Target effective electron mass in crystals that contain gallium

Using LDA in CP2K, the effective electron mass is calculated for candidates from 8 crystals that contain gallium in turn until one lies within 0.1 mₑ of 0.6 mₑ. Geometries come from a prior relaxation with HSE06.

For each candidate, the band gap from earlier calculations is given below.

```
candidate	band gap (eV)
Ga4InP5 (R3m)	0.8
Ga2In3P5 (I-4m2)	0.6
La2ScGaO6 (C2/m)	3.9
La2GaAg3O6 (C2/m)	1.9
Zn2GaNO2 (Cmc2_1)	1.1
Al5Ga3As4P4 (Cm)	0.4
GaAlSb2 (I-42d)	0.6
LaGa2Ag3O6 (C2/m)	0.9
```

The choice is guided by earlier results for crystals that contain gallium: a larger effective electron mass is mostly found where the band gap is larger.

1. La2ScGaO6 is calculated first and gives 0.8 mₑ.
2. Since the value is above the target, a crystal with a smaller band gap is chosen next. This is Zn2GaNO2 (1.1 eV), which gives 0.1 mₑ.
3. The result is too low, so the next candidate has a larger band gap: La2GaAg3O6, at 1.9 eV. It gives 0.6 mₑ.

With this result the target of 0.6 mₑ is met, and the search stops after three runs.